The search covers 8 crystals of two elements, looking for a density of 5.671 g/cm³ with a tolerance of 0.200 g/cm³. Each candidate is calculated separately with PBE in VASP.

Each candidate comes with a known mean atomic mass, listed here.

| candidate | mean atomic mass (u) |
|---|---|
| Ba3Bi2 (P-4m2) | 166.0 |
| Si3B4 (P6_3/m) | 18.2 |
| Mg2C3 (P-3m1) | 16.9 |
| In2Ge (P6_3/mmc) | 100.8 |
| BaTe (Cm) | 132.5 |
| Be8H (P-42m) | 8.1 |
| As3P (P6_3/mmc) | 63.9 |
| Mg3O (I4/mmm) | 22.2 |

Among crystals of two elements, a higher mean atomic mass mostly goes with a higher density, according to earlier results. The search uses this trend to pick the next candidate.

First, In2Ge is calculated, giving a density of 6.623 g/cm³.

Since the result exceeds the target, the next choice is As3P, whose mean atomic mass of 63.9 u is lower. It yields 5.853 g/cm³.

With this result the crystal sought is found, and no further candidates are examined.